The task is to find the strain along [110] under uniaxial stress that gives AlSb (zinc blende) a mean nearest-neighbour distance of 2.660 Å. The result may differ from the target by 0.001 Å. Each run uses PBE+D3 in VASP. The only settings that can be computed are -3, -1.5, 0, +1.5 and +3 %.

The search starts at 0 %. The result is 2.683 Å.

The last value was too high. It is known that stretching a crystal usually moves its atoms apart. We therefore try -1.5 %. With this setting the result is 2.671 Å.

A straight line through the last two runs reaches the target at about -2.9 %. The nearest available setting is -3 %. It gives 2.660 Å.

The result lies within the tolerance. The search took three runs in total.

All runs from this section appear in the table below. They are given in the order in which they were made.

```
strain (%)	mean nearest-neighbour distance (Å)
0	2.683
-1.5	2.671
-3	2.660
```